We want the strain along [110] under uniaxial stress at which the volume per atom of V2Se8I (I422) comes to 26.99 Å³, give or take 0.02 Å³, and we are finding it with PBE in VASP. The available settings are -1.5, -0.75, 0, +0.75 and +1.5 %, and nothing in between can be run.

Starting from 0 %, we get 27.21 Å³. So far the result is too high. Since stretching a crystal usually gives it more volume, we moved to −1.5 % next, and that gave 26.98 Å³. That is within the tolerance, so the search ends here after two runs. Between the runs, the value would hit exactly 26.99 Å³ at roughly −1.435 %, going by interpolation.